The aim is to find, among 14 crystals that contain aluminium, one with a band gap of 1.12 eV to within 0.10 eV. Each candidate is calculated in turn with r2SCAN in the unnamed plane-wave code. Known values of the mean nearest-neighbour distance, from earlier calculations, are as follows:

| candidate | structure | mean nearest-neighbour distance (Å) |
|---|---|---|
| Sc8Al2GaInN12 | P-1 | 2.17 |
| Zn3Al | Cu3Au type | 2.76 |
| AlP | NiAs type | 2.52 |
| AlMo3 | Pm-3n | 2.55 |
| Al4GaN5 | R-3m | 2.03 |
| Hf4AlN3 | P6_3/mmc | 2.33 |
| Al2TeSeS | Cc | 2.37 |
| AlIn4As5 | R3m | 2.58 |
| Zn3Al3Sb2AsSe3 | Cm | 2.48 |
| Zr2AlSi2 | Immm | 2.58 |
| AlIn3P2N2 | Imm2 | 2.18 |
| AlInCd2O5 | P6_3/mmc | 2.04 |
| ScAlO3 | cubic perovskite | 1.95 |
| MgZrAl2O6 | P4/mmm | 1.95 |

In earlier results for crystals that contain aluminium, the mean nearest-neighbour distance and the band gap mostly moved in opposite directions, with a larger mean nearest-neighbour distance matching a smaller band gap. This informs which candidate comes next.

Starting with Al4GaN5, we obtain 3.98 eV. To bring the value down, the next candidate has a larger mean nearest-neighbour distance. This is AlIn4As5 at 2.58 Å, giving 0.42 eV. From the last two results, a linear estimate points to a mean nearest-neighbour distance of roughly 2.47 Å. Among those left, Zn3Al3Sb2AsSe3 is closest with 2.48 Å. It returns 1.04 eV. This is within the tolerance, so this crystal is the one sought.